**Finding the shear strain between [001] and [010] at which ZrPtSi (Pnma) reaches a chosen maximum zone-centre phonon frequency without LO shift**

This part asks at which shear strain between [001] and [010] the maximum zone-centre phonon frequency without LO shift of ZrPtSi (Pnma) comes to 353.70 cm⁻¹, with a tolerance of 1.00 cm⁻¹. To answer this, calculations were run with MACE-MPA-0 in MACE 0.3.16. No settings other than 0, +1.8, +3.6 and +5.4 % can be used in the calculations.

Starting at 0 %, the calculated value is 334.71 cm⁻¹.

Since the first result was too low and it came from the setting at the very end of the range, the search had to move in the only direction left. This led to +3.6 %, which gave 346.06 cm⁻¹.

Following a straight line through the last two points, the target should be reached at about +6.0 %. At +5.4 %, the closest setting available, the result is 354.00 cm⁻¹.

The target of 353.70 cm⁻¹ is reached at +5.4 %, where the value is 354.00 cm⁻¹. This needed three runs.

For reference, the runs described so far are summarised below in the order in which they were done.

| strain (%) | max. phonon at Γ, no LO shift (cm⁻¹) |
|---|---|
| 0 | 334.71 |
| 3.6 | 346.06 |
| 5.4 | 354.00 |